### Finding the biaxial strain in the (100) plane that gives YB3O6 (Ibam) a set effective electron mass

Search over biaxial strain in the (100) plane for YB3O6 (Ibam): the effective electron mass should come to 1.040 mₑ within 0.009 mₑ. Calculations: r2SCAN, VASP. The available settings are -2.4, -1.2, 0, +1.2 and +2.4 %, and no runs can be made at other values.

First run at 0 %: 0.949 mₑ.

The value is below the target, and the direction is not yet known. Second run at +2.4 % gives 1.038 mₑ. This meets the target within the tolerance, and no further runs are needed.